Our question is this: which biaxial strain in its plane brings the ionisation energy of GeSnSe4 (single layer) to 6.23 eV, to within 0.03 eV? To find out, we run calculations with SCAN in GPAW. The crystal structures themselves come from an earlier relaxation with PBEsol, a separate method. The available settings are -2.4, -1.2, 0, +1.2 and +2.4 %, and runs can only be done at these values.

For a start, we try 0 %, which gives 5.99 eV. We are below the target, and one run is not enough to know the direction. So the next run is at -2.4 %, and it gives 5.70 eV. A straight line through the last two runs reaches the target at about +2.0 %. The nearest setting available is +2.4 %, and it gives 6.23 eV. This falls within the tolerance, so the search is finished.

To sum up, this table shows each run we made, in the same order as in the text.

| strain (%) | ionisation energy (eV) |
|---|---|
| 0 | 5.99 |
| -2.4 | 5.70 |
| 2.4 | 6.23 |